A search among films that contain oxygen for a given electron affinity

This page tracks a search through 17 films that contain oxygen for an electron affinity of 3.546 eV within 0.200 eV, with each candidate calculated separately in SIESTA 5.4.2 at the LDA level. Structure relaxation was done separately with PBE before the calculations shown here. For each candidate, the band gap is known from earlier work, and the table below summarises it.

```
candidate       crystal structure    film  band gap (eV)
CaSnO3(001)                  Pnma   5.6 Å           1.76
Ta2O5(010)                   Pmmn  13.1 Å           0.93
ZrSiO4(001)                I4_1/a  10.6 Å           3.87
In2O3(100)                   C2/m   6.4 Å           0.88
ZrO2(100)                  Pca2_1   5.3 Å           3.59
ScInO3(11-20)                 R3c   5.5 Å           1.85
SnSiO4(100)               P-42_1m   9.1 Å           1.62
ScAsO4(110)              I4_1/amd   4.8 Å           2.98
ZnBeO2(110)                 I-42d   4.6 Å           2.76
CaZrO3(100)                  Pnma   5.8 Å           3.65
MgCO3(110)                   Pnma   4.7 Å           3.94
YClO(100)                  P4/nmm   9.8 Å           4.35
KCaCO3F(11-20)              P-6m2  12.9 Å           4.03
HfGeO4(001)                I4_1/a   7.9 Å           3.36
In2Ge2O7(110)                C2/m  16.0 Å           1.26
Y2O3(0001)                   R-3c   7.6 Å           3.10
SrMoO4(001)                I4_1/a   6.1 Å           3.66
```

Earlier results for films that contain oxygen show that those with a larger band gap mostly have a smaller electron affinity, and this guides which candidate to try next. The first candidate is ScAsO4(110), and its electron affinity comes out as 5.038 eV. Because the result is too high, we choose KCaCO3F(11-20) next, whose band gap of 4.03 eV is larger. Its value is 1.801 eV. Fitting a straight line through the two most recent results gives a band gap of about 3.46 eV, and the nearest remaining candidate, HfGeO4(001) at 3.36 eV, yields 4.369 eV. From a straight line through the previous two points, the target should correspond to a band gap near 3.57 eV. ZrO2(100), with 3.59 eV, is the closest candidate left and comes out at 3.883 eV. Drawing a straight line through the two latest results suggests a band gap of roughly 3.75 eV. The closest remaining crystal is SrMoO4(001), at 3.66 eV, which yields 3.423 eV. This crystal therefore fulfils the search, which ends after five runs.